# Which pressure gives the wanted mean nearest-neighbour distance for ScGa3N4 (P-6m2)

To find the pressure that gives ScGa3N4 (P-6m2) a mean nearest-neighbour distance of 1.997 Å (within 0.001 Å), I ran VASP 6.6.1 with PBE at several settings. The calculations can only be done at 0, 1.5, 3, 4.5 and 6 GPa, so those are the values to pick from.

I began with a run at 0 GPa. It came out at 2.010 Å. So far the value is too high. Since pressure usually brings the atoms closer together, the next setting should be 1.5 GPa. It gives 2.006 Å. From the last two runs, a linear estimate gives roughly 4.9 GPa. So I ran 4.5 GPa, the nearest setting. That gave 1.998 Å. This lies within the tolerance of the target. The search took three runs.